The search covers 14 crystals of space group P2/m that contain molybdenum for a Young's modulus of 381.85 GPa, within 20.00 GPa. Each candidate is run separately with PBEsol in the unnamed plane-wave code.

The table lists the formation energy of each candidate, as known from earlier calculations.

| candidate | formation energy (eV/atom) |
|---|---|
| TaWMo2 | -0.092 |
| TaMoAs4 | -0.404 |
| HfVMo2 | 0.045 |
| ZrNbMo2N4 | -0.958 |
| W3MoSi8 | -0.489 |
| ZrVMo2 | 0.066 |
| HfNbMo2N4 | -0.980 |
| ScVMo2 | 0.125 |
| WMo3 | -0.003 |
| HfW2MoO8 | -2.239 |
| TiTaMo2 | -0.084 |
| HfTiMo2N4 | -1.108 |
| TiMo3 | -0.118 |
| LaVMo2 | 0.459 |

Among crystals of space group P2/m that contain molybdenum, those whose formation energy is higher have mostly shown a lower Young's modulus in earlier results. The search uses this as a guide. ScVMo2 comes first. Its Young's modulus is 141.17 GPa. Since the result falls short of the target, the next candidate is chosen with a lower formation energy. This is ZrNbMo2N4, with a formation energy of -0.958 eV/atom, and its calculation yields 534.26 GPa. The linear estimate from the last two results is a formation energy of about -0.538 eV/atom. The closest remaining candidate is W3MoSi8, at -0.489 eV/atom: 461.87 GPa. From the last two results, a straight line points to a formation energy near 0.029 eV/atom. HfVMo2 is nearest among those left, with 0.045 eV/atom, and gives 156.12 GPa. A straight line through the two latest results reaches the target at a formation energy of about -0.349 eV/atom. Next is TaMoAs4, the closest left at -0.404 eV/atom, giving 230.17 GPa. Search closed without a match. The results so far and the search rule place the wanted crystal at a formation energy between -0.489 eV/atom and -0.404 eV/atom, but none of the untried candidates falls in that range. The closest result was that of W3MoSi8, at 461.87 GPa.